This entry searches 13 crystals of three elements for one with an elastic constant C11 of 70 GPa, within 10 GPa. Candidates are calculated one by one with PBEsol in CP2K.

Mean nearest-neighbour distance for each candidate, from earlier calculations:

```json
[
  {"candidate": "NiIrSi4", "structure": "P4/mmm", "mean nearest-neighbour distance (Å)": 2.37},
  {"candidate": "Bi2SbTe3", "structure": "P-3m1", "mean nearest-neighbour distance (Å)": 3.21},
  {"candidate": "CaSnO3", "structure": "R-3", "mean nearest-neighbour distance (Å)": 2.13},
  {"candidate": "Zn2SeO", "structure": "P-4m2", "mean nearest-neighbour distance (Å)": 2.18},
  {"candidate": "In3SbAs2", "structure": "P3m1", "mean nearest-neighbour distance (Å)": 2.69},
  {"candidate": "Pb2SbCl", "structure": "P3m1", "mean nearest-neighbour distance (Å)": 3.06},
  {"candidate": "BaNbO3", "structure": "cubic perovskite", "mean nearest-neighbour distance (Å)": 2.22},
  {"candidate": "SrSnO3", "structure": "cubic perovskite", "mean nearest-neighbour distance (Å)": 2.23},
  {"candidate": "HgZnTe2", "structure": "R3m", "mean nearest-neighbour distance (Å)": 2.70},
  {"candidate": "TiSiS4", "structure": "I4_1/amd", "mean nearest-neighbour distance (Å)": 2.18},
  {"candidate": "BaSiO3", "structure": "cubic perovskite", "mean nearest-neighbour distance (Å)": 2.07},
  {"candidate": "Bi2SeO2", "structure": "I4/mmm", "mean nearest-neighbour distance (Å)": 2.54},
  {"candidate": "WMoN2", "structure": "P3m1", "mean nearest-neighbour distance (Å)": 1.98}
]
```

For crystals of three elements, earlier results indicate that the elastic constant C11 is mostly lower where the mean nearest-neighbour distance is larger. The search uses this to decide which candidate to try. Run 1 is In3SbAs2. Its elastic constant C11 comes out as 82 GPa. Above the target. A larger mean nearest-neighbour distance is needed, so HgZnTe2 comes next, with 2.70 Å. Its result is 69 GPa. This crystal meets the target. Done.